**Selecting from films that contain iron by net spin moment per atom**

Which of these 8 films that contain iron has a net spin moment per atom of 1.149 μB, within 0.030 μB? We calculate the net spin moment per atom with vdW-DF-C09 in SIESTA, one candidate at a time. Keep in mind that the structures were not relaxed with the same method: the relaxation was done with PBEsol. The table below lists the density of states near the Fermi level of each candidate, taken from earlier calculations.

```
candidate        crystal structure                     film  DOS within 0.2 eV of the Fermi level (states/eV per atom)
FeNi(001)                     C2/m                   17.0 Å                                                       0.88
LaFeSi(100)                 P4/nmm                    4.0 Å                                                       0.43
FeMoSi2(001)                  P2_1                    4.7 Å                                                       0.90
Mn3Fe3Sn2(0001)                  –   8 Å, Fe at the surface                                                       0.99
FeGe(10-10)                 P6/mmm                    9.9 Å                                                       0.68
FeNi3(111)              Cu3Au type                    4.0 Å                                                       1.15
Fe2O3(10-11)                  R-3c                    5.8 Å                                                       0.80
Al5Fe2Ni7(110)                   –  14 Å, Fe at the surface                                                       0.65
```

Among films that contain iron, a higher density of states near the Fermi level has mostly gone with a larger net spin moment per atom in earlier results. This tells us where to look first.

The search starts at FeMoSi2(001), and the net spin moment per atom we obtain is 0.617 μB. Since we are below the target, we move to a higher density of states near the Fermi level. The candidate is FeNi3(111) (1.15 states/eV per atom), and it gives 1.160 μB. This result agrees with 1.149 μB within the tolerance, and the search ends with this crystal after two runs.